Our task is to find the biaxial strain in the (001) plane at which NiCu (P4/mmm) has a minimum optical phonon frequency of 188.47 cm⁻¹, within 0.50 cm⁻¹. We shall do this by running r2SCAN calculations in the unnamed code. Only the following settings are available for the runs: -2.4, -1.6, -0.8 and 0 %.

The first run, at 0 %, gives 198.12 cm⁻¹.
Our first run sat at one end of the range of settings, and the value it gave was too high. The only way forward is towards the other end, so we try -1.6 % next and obtain 191.73 cm⁻¹.
The last two runs define a straight line, which crosses the target near -2.42 %. The closest setting on offer is -2.4 %. It gives 188.76 cm⁻¹.
This is near enough to 188.47 cm⁻¹, so we stop after three runs.